The aim is to find, among 11 crystals that contain chlorine, one with a volume per atom of 20.7 Å³, within 0.6 Å³. Candidates are calculated one by one with optB88-vdW in VASP.

The following table gives the known mean atomic mass of every candidate.

```
candidate,mean atomic mass (u)
Rb2BrCl (P4/mmm),71.57
Hg2PCl (P3m1),116.90
NaLi3Cl4 (Pm-3m),23.20
K2BrCl (P4/mmm),48.39
NaCl (rock salt),29.22
InCuBrCl (Amm2),73.43
Cu4ICl3 (P-43m),60.93
Na3LiCl4 (Pm-3m),27.21
Cs2BrCl (P4/mmm),95.29
LiCl (rock salt),21.20
Sn2NCl (R-3m),71.72
```

Among crystals that contain chlorine, a higher mean atomic mass mostly goes with a larger volume per atom, according to earlier results. The search uses this.

Starting with Cs2BrCl gives a volume per atom of 37.0 Å³. This is too high, so the next candidate has a lower mean atomic mass: LiCl, with 21.20 u. It gives 16.6 Å³. Linear estimate: mean atomic mass about 36.09 u. Nearest remaining candidate: NaCl, at 29.22 u. Result: 21.8 Å³. Joining the last two results by a straight line, the target corresponds to a mean atomic mass near 27.52 u. Next is Na3LiCl4, at 27.21 u, giving 20.7 Å³. It matches the target of 20.7 Å³. Search complete after four runs.